**Mean nearest-neighbour distance screening of crystals of space group P3m1 that contain carbon**

Goal: pick, from 10 crystals of space group P3m1 that contain carbon, a crystal with a mean nearest-neighbour distance of 1.908 Å within 0.010 Å. The mean nearest-neighbour distance comes from MACE-MPA-0 runs in MACE 0.3.16, one candidate at a time. The following table gives the mean atomic mass of every candidate.

```
candidate   mean atomic mass (u)
ZrSi7C8                    23.99
HfMoC                      95.48
ZrTa5Ge3C3                104.16
HfNb2CN2                   67.39
Si5C3                      22.06
Ti2NiCN2                   32.41
Si5SnPbC5                  43.87
Ti3Al3C4                   27.26
Ge2SnC3                    50.00
ZrNbWC3                    67.33
```

The choice draws on earlier results for crystals of space group P3m1 that contain carbon: where the mean atomic mass is higher, the mean nearest-neighbour distance is mostly larger as well.

We start with HfNb2CN2, which gives 2.233 Å.

Too high. The next choice is Si5C3, with a lower mean atomic mass of 22.06 u, and it returns 1.904 Å.

This crystal meets the target of 1.908 Å, so the search ends after two runs.